Screening crystals of three elements for a target minimum direct gap

Problem: find a crystal among 13 crystals of three elements with a minimum direct gap of 1.980 eV, within 0.200 eV. Method: calculate the minimum direct gap with HSE06 in VASP 6.6.1, candidate by candidate. We begin from earlier calculations, which give the following volume per atom for the candidates.

\begin{tabular}{lrr}
\hline
candidate & structure & volume per atom (Å³) \\
\hline
Sr2CaS3 & P-3m1 & 26.03 \\
GaBN2 & R3m & 8.54 \\
HfGeO3 & cubic perovskite & 13.36 \\
RbNbO3 & P4mm & 16.53 \\
AlCuSe2 & P6\_3/mmc & 21.96 \\
Al2InP3 & I-4m2 & 22.05 \\
LaAgO2 & P6\_3/mmc & 19.38 \\
HfPb2Se4 & I4/mmm & 28.73 \\
BaSnO3 & R-3 & 16.13 \\
Pt8SeS7 & P1 & 17.33 \\
MgCdS2 & P-4m2 & 24.03 \\
GaAgTe2 & P-4m2 & 30.83 \\
Al2BP3 & Imm2 & 17.18 \\
\hline
\end{tabular}

For crystals of three elements, earlier results show that volume per atom and minimum direct gap mostly move in opposite directions: a larger volume per atom usually means a smaller minimum direct gap. The choice follows from this.

We begin with HfGeO3. Its minimum direct gap comes out as 2.902 eV. Since the value is too high, we choose Al2BP3, whose volume per atom is larger, at 17.18 Å³. Its result is 1.902 eV. Since this result lies within the tolerance, this crystal is the one sought.